The question is at which biaxial strain in the (001) plane the volume per atom of W2MoN3 (Imm2) reaches 10.21 Å³. A tolerance of 0.02 Å³ is allowed. Calculations with PBEsol in VASP answer it. We can run the calculation at -1.2, 0, +1.2 and +2.4 %, and at no other setting.

At 0 %, the first run yields 10.05 Å³. The value so far is too low. We know that stretching a crystal usually gives it more volume. The next setting is therefore +2.4 %. It gives 10.37 Å³. From the last two runs, a straight line gives about +1.2 %. We take +1.2 %, the nearest setting. It returns 10.20 Å³. This meets the target. The answer is +1.2 %, with 10.20 Å³. The search took three runs.

The table lists every run described above, in the order in which it was made.

| strain (%) | volume per atom (Å³) |
|---|---|
| 0 | 10.05 |
| 2.4 | 10.37 |
| 1.2 | 10.20 |